**Which strain along [111] under uniaxial stress gives PbO2 (Pa-3) the density I want**

Goal: a density of 10.436 g/cm³ for PbO2 (Pa-3), within 0.007 g/cm³, by adjusting the strain along [111] under uniaxial stress. Calculations: LDA, VASP 6.6.1. The only settings available for runs are 0, +1, +2 and +3 %.

The first run, at 0 %, gives 10.483 g/cm³. The result so far is too high. Since stretching a crystal usually lowers its density, I moved to +1 %, which gives 10.441 g/cm³. This lies within the tolerance, which ends the search after two runs.